## Which of the crystals of space group P31m comes closest to a target longitudinal speed of sound

Here the task is to pick, out of 13 crystals of space group P31m, one whose longitudinal speed of sound is 10.5 km/s, within 0.2 km/s. Each candidate is run separately with PET-OMat-S in UPET. For all candidates, the mean atomic mass is known beforehand:

```json
[
  {"candidate": "Ga6AsN5", "mean atomic mass (u)": 46.9},
  {"candidate": "Al2Ga3InN6", "mean atomic mass (u)": 38.5},
  {"candidate": "B6AsP2N3", "mean atomic mass (u)": 20.3},
  {"candidate": "Ta2WMo3C3N3", "mean atomic mass (u)": 76.0},
  {"candidate": "MgCd3Cu2O6", "mean atomic mass (u)": 48.7},
  {"candidate": "In6AsN5", "mean atomic mass (u)": 69.5},
  {"candidate": "Al6AsN5", "mean atomic mass (u)": 25.6},
  {"candidate": "Al3Ga3As2PN3", "mean atomic mass (u)": 42.7},
  {"candidate": "Mg5CdTe5Se", "mean atomic mass (u)": 79.2},
  {"candidate": "B6As2PN3", "mean atomic mass (u)": 24.0},
  {"candidate": "Al2In3BN6", "mean atomic mass (u)": 41.1},
  {"candidate": "Mg3Zn2CdTe6", "mean atomic mass (u)": 90.1},
  {"candidate": "Si6Ge5Sn", "mean atomic mass (u)": 54.2}
]
```

For crystals of space group P31m, earlier results suggest that a higher mean atomic mass usually comes with a lower longitudinal speed of sound, so the choice follows that trend. I began with Al3Ga3As2PN3 and got a longitudinal speed of sound of 5.9 km/s. That is too low, so a crystal with a lower mean atomic mass comes next: B6As2PN3, whose mean atomic mass is 24.0 u. It gives 9.0 km/s. Too low. Moving to a lower mean atomic mass, the next candidate is B6AsP2N3 at 20.3 u, giving 10.4 km/s. It falls within the tolerance, so the crystal has been found.